### Pressure needed to reach a target lattice parameter b in SrHfSnPbO6 (Pmmm)

We look for the pressure at which the lattice parameter b of SrHfSnPbO6 (Pmmm) equals 5.698 Å, allowing a tolerance of 0.006 Å. The answer comes from calculations with PBE in the unnamed plane-wave code. The data set covers the settings 0, 3, 6, 9 and 12 GPa and no others.

The first run, at 0 GPa, gives 5.828 Å. Because pressure usually shortens the lattice parameters, a result that is too high tells us which side to search on. The next run uses 6 GPa and gives 5.760 Å. From the last two runs, a linear estimate places the target at roughly 11.5 GPa. The next run is at 12 GPa, the closest available setting, and yields 5.701 Å. That result is close enough to the target of 5.698 Å, and no further runs are needed.

All runs discussed so far are collected in the following table, in the order they were made.

\begin{tabular}{lr}
\hline
pressure (GPa) & b (Å) \\
\hline
0 & 5.828 \\
6 & 5.760 \\
12 & 5.701 \\
\hline
\end{tabular}